In this part we want to find the biaxial strain in the (0001) plane at which the density of V2GaC (P6_3/mmc) reaches 6.553 g/cm³, within 0.010 g/cm³. To answer this we ran calculations with r2SCAN in the unnamed code. The runs were limited to -1, 0, +1 and +2 %, so no other settings were available to us.

The run at 0 % comes out at 6.471 g/cm³. So far the value is too low. We know that stretching a crystal usually lowers its density, so the next step was -1 %, which gave 6.551 g/cm³. We stopped here, since this result is within the tolerance. In total the search took two runs.